Strain along a shortest lattice vector under uniaxial stress as a route to a target electron affinity in Ge2SeS (single layer)

Which strain along a shortest lattice vector under uniaxial stress gives Ge2SeS (single layer) an electron affinity of 3.401 eV, within 0.010 eV, is determined here by calculations with PBEsol in GPAW 26.7.0. Runs could be performed at 0, +1, +2 and +4 % and at no other settings.

To begin with, a run at 0 % gives 3.376 eV.

With the first run placed at the extreme end of the range and its result too low, the search could only move in one direction. +2 % was therefore tried next, giving 3.479 eV.

The target lies between the results at 0 % and +2 %, so the next run is at +1 %, between the two. It gives 3.403 eV.

Since this is within the tolerance of the target value, the search was complete after three runs.

Between the runs, interpolation gives about +0.93 % as the point where 3.401 eV is reached exactly.